### A screen of crystals that contain indium for a target heat capacity at 300 K

Among 12 crystals that contain indium, we look for one with a heat capacity at 300 K of 15 J/(K·mol of atoms), within 1 J/(K·mol of atoms), calculating the heat capacity at 300 K with PET-OMAD-S in UPET 0.3.1 for one candidate at a time. Each candidate's mean nearest-neighbour distance is already available from earlier calculations, and we list these values here.

\begin{tabular}{lrr}
\hline
candidate & structure & mean nearest-neighbour distance (Å) \\
\hline
HfInPd2 & Heusler & 2.8169 \\
La3InN & Pm-3m & 2.7590 \\
In2PN & P3m1 & 2.2675 \\
ScGaIn2N4 & R-3m & 2.2252 \\
GaInN2 & I-42d & 2.0072 \\
TiInAg2 & Heusler & 2.8326 \\
GaInO3 & P6\_3/mmc & 1.9930 \\
In2S3 & R-3c & 2.5610 \\
InSb & zinc blende & 2.8219 \\
AlIn3Sb4 & P-43m & 2.7347 \\
InP & rock salt & 2.7308 \\
InB2N3 & P3m1 & 1.6196 \\
\hline
\end{tabular}

Earlier work on crystals that contain indium shows that their mean nearest-neighbour distance and heat capacity at 300 K mostly rise together: a larger mean nearest-neighbour distance tends to mean a higher heat capacity at 300 K. This informs our choice.

1. Calculating AlIn3Sb4 first, we find a heat capacity at 300 K of 24 J/(K·mol of atoms).
2. Being above the target, this calls for a candidate with a smaller mean nearest-neighbour distance. InB2N3, at 1.6196 Å, gives 15 J/(K·mol of atoms).

This meets the target of 15 J/(K·mol of atoms) within the tolerance, so the search ends with this crystal.